## Finding the biaxial strain in the (0001) plane that gives MoSe2 (P6_3/mmc) a set density

We calculate the density of MoSe2 (P6_3/mmc) with PBE+D3(BJ) in GPAW at several values of the biaxial strain in the (0001) plane until it equals 6.97 g/cm³ within 0.03 g/cm³. The available settings are -1.5, 0, +1.5 and +3 %, and no others.

At 0 %: 7.14 g/cm³. So far the value is too high, and stretching a crystal usually lowers its density. This points to +3 %, giving 6.81 g/cm³. A straight line through the last two runs reaches the target near +1.5 %. The nearest available setting, +1.5 %, gives 6.97 g/cm³. The result is close enough to 6.97 g/cm³, so the search is complete after three runs.